Among 11 crystals of space group P-6m2, we look for one with a maximum zone-centre phonon frequency without LO shift of 785.79 cm⁻¹, within 30.00 cm⁻¹, calculating each candidate separately with PET-OMat-S+D3(BJ) in UPET. The known values of the mean atomic mass for all candidates are as follows.

```
candidate	mean atomic mass (u)
MoSnS4	57
GaBAsN	42
WMoTe2Se2	115
GaBPN	31
LaLuO3	72
GaTlS2	85
WMoO4	57
Ga6PN5	43
B4PN3	15
GaSe	74
AlGa5N6	38
```

Earlier results indicate that, for crystals of space group P-6m2, the maximum zone-centre phonon frequency without LO shift is mostly lower where the mean atomic mass is higher. The choice of candidates follows this pattern. First in line is MoSnS4, with a calculated value of 413.02 cm⁻¹. To bring the value up, the search moves to a lower mean atomic mass. With 31 u, GaBPN is chosen, and it gives 972.06 cm⁻¹. This is too high, so a crystal with a higher mean atomic mass is tried next: Ga6PN5, whose mean atomic mass is 43 u. It gives 775.35 cm⁻¹. The result is close enough to 785.79 cm⁻¹, so this crystal is the one the search was looking for.